Setting the transverse strain of ZnCdO2 (P-4m2) by adjusting the strain along [100] under uniaxial stress

Which strain along [100] under uniaxial stress brings the transverse strain of ZnCdO2 (P-4m2) to −0.64 %, give or take 0.06 %? The calculations below, done with revPBE+D3 in SIESTA 5.4.2, settle it. The available runs are at -1.5, -0.75, +0.75 and +1.5 %, and computing at any other setting was not possible.

I began at −0.75 % and got 0.33 %. Here the physics helps: a crystal that is stretched in one direction usually shrinks across it. With the current value too high, the search moves to +0.75 %, giving −0.32 %. Linearly, the last two runs point to about +1.49 %. I used +1.5 %, the nearest setting, and got −0.64 %. That is within tolerance of the target, so the search stops here.